The aim is to find the share of S replaced by Te at which AgCSN (R3m) has a lattice parameter c of 6.4929 Å, within 0.0200 Å. Each run is an r2SCAN calculation in the unnamed plane-wave code. Only 0, 33.3, 66.7 and 100 % are possible as settings for the runs.

The first run, at 100 %, gives 6.6470 Å. The result of the first run, taken at an end of the available settings, is too high. This leaves the settings on one side only. With 66.7 %, the calculation gives 6.5053 Å. This is within the tolerance, and the search ends after two runs.